### Finding a wanted density among crystals that contain antimony

Among 10 crystals that contain antimony, I look for one with a density of 8.35 g/cm³, allowing 0.10 g/cm³ either way. Each candidate is calculated separately with PBE in the unnamed code.

The following list shows the mean atomic mass of all candidates, which is available before the search begins.

| candidate | mean atomic mass (u) |
|---|---|
| YSnSbC2 (P4/mmm) | 70.68 |
| InSb2 (Cmcm) | 119.45 |
| Si2Sb5Se (P3m1) | 92.99 |
| Sc2B2Sb (P6/mmm) | 46.66 |
| SbC (Pnma) | 66.89 |
| Ga2Sb (Cmcm) | 87.07 |
| Si3Sb (I4/mmm) | 51.50 |
| MnSb (NiAs type) | 88.35 |
| SbP5 (Cmmm) | 46.10 |
| CoSbH4 (P4/mmm) | 30.79 |

For crystals that contain antimony, earlier results suggest that the density is mostly higher where the mean atomic mass is higher. I let this guide the search.

1. For SbC, the first crystal I calculate, the result is 6.96 g/cm³.
2. The result lies below the target. Next I take MnSb, with a higher mean atomic mass of 88.35 u, and obtain 8.32 g/cm³.

This crystal meets the requirement, so no further candidates need to be checked.